This search looks for the biaxial strain in the (11-20) plane that brings the density of Si2GeC3 (P6_3mc) to 4.161 g/cm³ within 0.008 g/cm³, using GPAW with PBE. The set of settings that can be run is fixed to -2.4, -1.6, -0.8 and 0 %.

Our first setting is 0 %, which gives 4.104 g/cm³. The result so far is too low. Since stretching a crystal usually lowers its density, the next run moves to -1.6 %, which gives 4.212 g/cm³. Going by a straight line through the two latest results, the target should be at roughly -0.84 %. So we take -0.8 %, the nearest available, and obtain 4.158 g/cm³. This meets the target within the tolerance. The search took three runs in total.

Every run so far appears in the table below, in the order in which it was made.

| strain (%) | density (g/cm³) |
|---|---|
| 0 | 4.104 |
| -1.6 | 4.212 |
| -0.8 | 4.158 |